Selecting from crystals that contain tellurium by maximum zone-centre phonon frequency without LO shift

Which of 11 crystals that contain tellurium has a maximum zone-centre phonon frequency without LO shift of 301 cm⁻¹, within 20 cm⁻¹? The maximum zone-centre phonon frequency without LO shift is calculated for one candidate at a time with PET-OMat-S in UPET 0.3.1. For each candidate, the mean nearest-neighbour distance from earlier calculations is given in the table below.

<table>
<tr><th>candidate</th><th>mean nearest-neighbour distance (Å)</th></tr>
<tr><td>NaAuB2Te4 (I422)</td><td>2.48</td></tr>
<tr><td>NaLiAu2Te2 (P-3m1)</td><td>2.91</td></tr>
<tr><td>Na6TeSCl2 (C2)</td><td>2.74</td></tr>
<tr><td>ZnHg2TeSe2 (P-3m1)</td><td>2.85</td></tr>
<tr><td>Na6GeTe (P-6m2)</td><td>2.99</td></tr>
<tr><td>RbFeTe2 (C2/c)</td><td>2.84</td></tr>
<tr><td>Mn3Cd2Te5 (R3m)</td><td>2.77</td></tr>
<tr><td>Mg4Te2SeS (P-42m)</td><td>2.60</td></tr>
<tr><td>AlGaTe3 (Imma)</td><td>2.70</td></tr>
<tr><td>Ga2GeTe2Se2 (I-4m2)</td><td>2.68</td></tr>
<tr><td>Sr2PdTeO6 (I4/m)</td><td>2.12</td></tr>
</table>

The choice of the next candidate follows a tendency seen in earlier results for crystals that contain tellurium, where a larger mean nearest-neighbour distance mostly goes with a lower maximum zone-centre phonon frequency without LO shift.

1. The first candidate is NaAuB2Te4, with a maximum zone-centre phonon frequency without LO shift of 592 cm⁻¹.
2. This is too high, so a crystal with a larger mean nearest-neighbour distance comes next: NaLiAu2Te2, whose mean nearest-neighbour distance is 2.91 Å. It gives 169 cm⁻¹.
3. A linear estimate from the last two results places the target near a mean nearest-neighbour distance of 2.78 Å. The closest remaining candidate is Mn3Cd2Te5 (2.77 Å), which yields 191 cm⁻¹.
4. Since the result is too low, the next candidate should have a smaller mean nearest-neighbour distance. We choose Mg4Te2SeS, with 2.60 Å, and obtain 294 cm⁻¹.

No further crystals need to be examined, since this one meets the target within the tolerance.